A search through crystals that contain aluminium for a specific formation energy

Out of 13 crystals that contain aluminium, the goal is one with a formation energy of -0.3748 eV/atom, within 0.0800 eV/atom. Candidates are calculated one after another with PBE in VASP.

For each candidate, the volume per atom is known from earlier work. The table lists them.

```
candidate     structure  volume per atom (Å³)
Ta2NbAl9           Fmmm                  16.0
KAl9Fe2          P6/mmm                  18.2
TbAl4Fe8         I4/mmm                  13.7
ZnAl6SnN8            Pm                  11.4
Sc2AlGaN4            Cm                  10.4
AlGa3Sb2As2          P1                  26.9
Al3GaB2As6           Cm                  20.2
AlIn5Sb6           P3m1                  35.4
ZnAl3FeNi3         P4mm                  12.0
ScAlN2            P-3m1                  10.0
AlCuPbAs2          Pmmm                  26.6
Na4VAlO6           F222                  10.6
YAl4Ga2InO12         R3                  10.4
```

Among crystals that contain aluminium, a larger volume per atom has mostly gone together with a higher formation energy in earlier results, and we can use that to pick candidates. First up is AlGa3Sb2As2, with a formation energy of -0.2344 eV/atom. To bring the value down, the next candidate needs a smaller volume per atom. That is AlCuPbAs2, with 26.6 Å³, which gives 0.1734 eV/atom. The result for AlCuPbAs2 moved away from the target. The volume per atom is a guide here, not the whole story. To bring the value down, the next candidate needs a smaller volume per atom. That is Al3GaB2As6, with 20.2 Å³, which gives -0.1516 eV/atom. Drawing a straight line through the last two points, the target sits near a volume per atom of 15.8 Å³. The closest remaining crystal is Ta2NbAl9, at 16.0 Å³, which gives -0.3578 eV/atom. So this crystal is the one, found after four runs.